Suppose we need a crystal with an elastic constant C44 of 33.38 GPa, within 1.00 GPa, and we have 9 crystals that contain lithium to choose from. The elastic constant C44 is calculated with PBE in GPAW, one candidate at a time. We can draw on earlier calculations here, since they give the volume per atom of every candidate. The table that follows summarizes them.

| candidate | structure | volume per atom (Å³) |
|---|---|---|
| LiGa2Ag | Heusler | 16.7 |
| Li3Bi | P6_3/mmc | 21.3 |
| Li2AlGaGe2 | R3m | 18.4 |
| LiGaS2 | I-42d | 20.7 |
| Li3PSe4 | I-42m | 23.6 |
| Li3Bi | Fm-3m | 19.0 |
| LiAlS2 | R3m | 20.3 |
| LiGa2Pd | Heusler | 14.8 |
| Li2CdPb | Heusler | 20.1 |

Earlier work on crystals that contain lithium shows a trend that helps here, since a larger volume per atom tends to come with a lower elastic constant C44. Following this trend, we can pick the next candidate more sensibly.

For LiGa2Pd, the first candidate, the result is 59.18 GPa.

To bring the value down toward the target, we pick a crystal with a larger volume per atom, namely Li3Bi (Fm-3m) with 19.0 Å³. It yields 40.76 GPa.

Estimate by straight line: volume per atom ≈ 20.7 Å³. Next LiGaS2 (20.7 Å³): 33.14 GPa.

Since this result falls within the tolerance, we have found the crystal that matches 33.38 GPa, after three runs.